I searched for the biaxial strain in the (001) plane at which the band gap of LiC (Immm) is 3.163 eV, give or take 0.020 eV, using PBE+D3 in GPAW 26.7.0. For the setting itself, the options are limited to -2.4, -1.2, 0, +1.2 and +2.4 %.

At +2.4 %, the first result was 3.451 eV. After the first result came back too high at an end of the range, the search could only go one way. 0 % was next in line and returned 3.256 eV. Going by a straight line through the last two points, about -1.1 % should hit the target. The nearest setting, -1.2 %, gave 3.151 eV. With that, the target of 3.163 eV is met within the tolerance, and the search is done.